# Finding the pressure that gives Li2CuAgS2 (P-6m2) a target volume per atom

Using LDA in GPAW, the pressure was adjusted from run to run to bring the volume per atom of Li2CuAgS2 (P-6m2) to 13.365 Å³, within 0.100 Å³. The available settings are limited to 0, 4, 8 and 12 GPa.

At 0 GPa, the starting point, the result is 15.088 Å³.

The current value is too high, and pressure lowers the volume per atom. The search therefore continued with 8 GPa, which produced 13.365 Å³.

The result falls within the tolerance, which completes the search.